Among 10 films with (100) faces, one with an ionisation energy of 5.72 eV ± 0.10 eV is sought. Each candidate is calculated in turn, using PBEsol in VASP.

Earlier calculations give the following values of band gap for the candidates.

| candidate | crystal structure | film | band gap (eV) |
|---|---|---|---|
| SiGe2Sn(100) | Pmn2_1 | 10.3 Å, H-capped | 0.861 |
| TiO2(100) | Pbcn | 6.8 Å | 2.548 |
| GaIn2AsP2(100) | Imm2 | 8.2 Å | 1.107 |
| MgCuO2(100) | Pmn2_1 | 6.6 Å | 0.445 |
| Ga3SbAs2(100) | C2 | 12.4 Å | 0.623 |
| GePbSeS(100) | Pmn2_1 | 4.0 Å | 1.107 |
| ZrGeO4(100) | I-4m2 | 3.8 Å | 3.273 |
| ZrTiO4(100) | C2/m | 12.2 Å | 3.366 |
| SiGeO4(100) | Cmmm | 9.1 Å | 2.501 |
| GaAlN2(100) | Pmn2_1 | 7.9 Å | 2.221 |

For films with (100) faces, earlier results indicate that band gaps and ionisation energies mostly rise together. Candidates are chosen accordingly.

GePbSeS(100) is calculated first: 4.75 eV. That is too low. Next comes a crystal with a larger band gap: GaAlN2(100), at 2.221 eV. It gives 5.79 eV. This crystal satisfies the search for 5.72 eV. Total: two runs.